## Locating a crystal with a given maximum zone-centre phonon frequency without LO shift among crystals of four elements

The search is among 14 crystals of four elements. The target is a maximum zone-centre phonon frequency without LO shift of 109.1 cm⁻¹, within 20.0 cm⁻¹. Calculations are made singly, with PET-OMAD-S in UPET 0.3.1. The table below gives the known mean atomic mass of every candidate.

| candidate | structure | mean atomic mass (u) |
|---|---|---|
| KLi3H8N4 | I-4 | 7.75 |
| Al2In2BN5 | I-4m2 | 36.44 |
| NbSi5Ge3C3 | P3m1 | 40.60 |
| Ta2NbCN2 | Amm2 | 82.47 |
| YAlIn2N4 | I4/mmm | 50.19 |
| Zr4HfCN4 | Imm2 | 61.14 |
| Zr3Hf2TiN6 | P3m1 | 63.55 |
| Hf2Sn2TeS7 | Cm | 78.87 |
| TaVSi2As2 | P4mm | 72.98 |
| CuRh2N2Cl2 | R3m | 52.61 |
| Cs2GeSnI6 | P4/m | 121.86 |
| Li4Ag2PbBi | R3m | 82.46 |
| AlGa3PN3 | P3m1 | 38.64 |
| MgAu2SnS4 | I-4 | 83.15 |

It has been found for crystals of four elements that, where the mean atomic mass is higher, the maximum zone-centre phonon frequency without LO shift is mostly lower. This guides the search.

The search begins with CuRh2N2Cl2. It gives 688.1 cm⁻¹.

The value is too high. The next candidate, TaVSi2As2, has a higher mean atomic mass (72.98 u). For it, 448.8 cm⁻¹ is obtained.

The result is too high. A higher mean atomic mass is therefore sought. MgAu2SnS4 is chosen (83.15 u), and it gives 334.0 cm⁻¹.

This is too high. So a crystal with a higher mean atomic mass is taken next: Cs2GeSnI6, with 121.86 u. It gives 117.5 cm⁻¹.

The crystal sought has therefore been found.